# Selecting a crystal with a prescribed density from crystals of space group P2/m

Which of 12 crystals of space group P2/m has a density of 4.49 g/cm³, within 0.10 g/cm³? The density is calculated with r2SCAN in VASP 6.6.1 for one candidate at a time.

The following table gives the known mean atomic mass of every candidate.

```
candidate	mean atomic mass (u)
ZrPdTe2S2	86.16
TiRu2WO8	46.82
NiPdRu2Si8	49.33
Al7Co3Ni2Pt2	62.37
Al3Co2Ag	51.11
SrZn2N2	49.28
Mg4GeSnO8	29.75
Y2ScGaN4	43.56
BaSiF6	34.93
Sc2AlGa3N6	34.18
BaTiF6	37.40
Ge2Sn4Te3Se3	103.32
```

The choice of candidates is guided by earlier results for crystals of space group P2/m, in which a higher mean atomic mass mostly coincides with a higher density. First, BaTiF6 is calculated, giving a density of 4.10 g/cm³. This result is too low, so the next candidate has a higher mean atomic mass: TiRu2WO8, with 46.82 u. It gives 7.23 g/cm³. Because the result is too high, Y2ScGaN4 is calculated next. Its mean atomic mass of 43.56 u is lower, and it yields 5.73 g/cm³. The search ends without a match. According to the results obtained and the rule guiding the search, the wanted crystal should have a mean atomic mass between 37.40 u and 43.56 u, yet no candidate still untried falls in this range. The nearest value, 4.10 g/cm³, belongs to BaTiF6.